## Matching a required band gap within a set of crystals of three elements

Among 9 crystals of three elements, a crystal with a band gap of 3.071 eV, within 0.100 eV, was sought. Candidates were calculated one after another using LDA in GPAW 26.7.0. Before these calculations, the structures had been relaxed with PBEsol. Each candidate is listed below with its mean atomic mass, which was known before the search.

```
candidate        mean atomic mass (u)
MgIn2O4 (Imma)                   45.4
VInO4 (Cmcm)                     38.3
TaPt2Te6 (C2/m)                 148.5
VW3N4 (P-6m2)                    82.3
Ga2CdS4 (I-4)                    54.3
TaAgO3 (R-3c)                    67.4
Ga2HgSe2 (C2/m)                  99.6
SiGeSn2 (C222)                   84.5
Si3SnO8 (Pmmm)                   27.6
```

For crystals of three elements, earlier results indicated that band gap mostly fell as mean atomic mass rose, with a higher mean atomic mass giving a smaller band gap. Candidates were chosen accordingly. TaAgO3 was calculated first and gave 1.530 eV. Since the last result fell short of the target, Si3SnO8 was tried next, as its mean atomic mass of 27.6 u was lower. It gave 3.048 eV. This crystal was within the tolerance of the target, and the search ended after two runs.